The task is to find the biaxial strain in the (100) plane at which Na3Li3CdBr8 (C2/m) has a density of 3.775 g/cm³, within 0.007 g/cm³. Calculations with PET-MAD-S 1.6 in UPET provide the answer. Only the settings -1.5, -0.75, 0, +0.75 and +1.5 % are available for runs.

At −0.75 %, the first calculation yields 3.738 g/cm³. So far the result is too low. We know that stretching a crystal usually lowers its density. This tells us which side to search, and the next run uses −1.5 %, which gives 3.773 g/cm³. This lies within the tolerance, so the search stops.